Among 13 films that contain molybdenum, we search for one whose density of states near the Fermi level equals 0.881 states/eV per atom to within 0.030 states/eV per atom. Each candidate is calculated in turn with PBEsol in the unnamed plane-wave code. Each candidate's mean nearest-neighbour distance is known from earlier calculations. These values are shown below.

| candidate | crystal structure | film | mean nearest-neighbour distance (Å) |
|---|---|---|---|
| AgMo(010) | P2_1/m | 8.2 Å | 2.5055 |
| TaWMo(100) | Fmm2 | 6.4 Å | 2.5858 |
| W2MoSi6(100) | C2/m | 3.9 Å | 2.4401 |
| CoMo(101) | P4/mmm | 4.3 Å | 2.4343 |
| VMoN2(10-10) | P-3m1 | 9.6 Å | 2.0219 |
| TiMo3N2(010) | Imm2 | 8.4 Å | 2.0442 |
| TaNb4Mo5(110) | P4/mmm | 6.8 Å | 2.7195 |
| WMoC(001) | P2_12_12 | 18.1 Å | 2.0782 |
| Ti3Al2Mo(10-10) | P-3m1 | 7.7 Å | 2.6448 |
| TaWMoP3(11-20) | P3m1 | 6.5 Å | 2.4049 |
| Ti4MoN5(100) | C2/m | 8.6 Å | 1.9833 |
| HfMoAs2(010) | Imm2 | 7.1 Å | 2.5750 |
| NaMoO2(11-20) | R-3m | 8.5 Å | 2.0974 |

Earlier results give a useful pointer here: among films that contain molybdenum, those with a larger mean nearest-neighbour distance tend, in most cases, to have a higher density of states near the Fermi level as well.

Starting with TaWMo(100), we obtain a density of states near the Fermi level of 1.338 states/eV per atom. This is too high, so a crystal with a smaller mean nearest-neighbour distance is chosen next: NaMoO2(11-20), with a mean nearest-neighbour distance of 2.0974 Å. It gives 0.367 states/eV per atom. The last two results, joined by a straight line, point to a mean nearest-neighbour distance of about 2.3559 Å. We take TaWMoP3(11-20), whose mean nearest-neighbour distance of 2.4049 Å is closest, and obtain 0.878 states/eV per atom. This crystal is therefore the one being looked for, and the search stops.